# The thickness of a film with (10-10) faces at which AlNi (R-3m) reaches a given mean nearest-neighbour distance

Task: find the thickness of a film with (10-10) faces at which AlNi (R-3m) has a mean nearest-neighbour distance of 2.377 Å, within 0.002 Å. The runs use PBEsol in VASP 6.6.1. The available settings are 3.9, 4.7, 5.5 and 6.2 Å, and no others.

First run: 5.5 Å. Result: 2.392 Å. The value is above the target. The direction is not yet known. A second run at 4.7 Å gives 2.381 Å. The direction was right, but the step was too short. So we go on to 3.9 Å. The result is 2.376 Å. The result is close enough to 2.377 Å. The search ends after three runs.